The aim is to find the shear strain between [110] and [001] that brings the mean nearest-neighbour distance of MoSi2 (I4/mmm) to 2.551 Å with a tolerance of 0.002 Å. Calculations are carried out at the r2SCAN level in the unnamed code. Runs are available exclusively at 0, +1.8, +3.6 and +5.4 %, and no intermediate settings were examined.

The search begins at +1.8 %, where the value is 2.579 Å. The value is too high. Since one run alone does not show which way to proceed, a further run is made at +3.6 %, which yields 2.569 Å.

The last two runs, joined by a straight line, indicate a setting of about +6.8 %. The nearest available choice is +5.4 %, returning 2.552 Å. This value meets the target within the tolerance, and no further calculations are required.